# Biaxial strain in the (001) plane as a means to set the volume per atom of Pd3PtGe4 (Pm)

The aim here is to find the biaxial strain in the (001) plane that gives Pd3PtGe4 (Pm) a volume per atom of 16.77 Å³, within 0.02 Å³. All runs use PBE, in SIESTA. The available runs are limited to -3, -2, -1 and 0 %.

Starting at 0 %, the value is 16.89 Å³.

The result so far is too high. Since stretching a crystal usually gives it more volume, the next setting is -1 %. It gives 16.76 Å³. This is within the tolerance. The search ends here.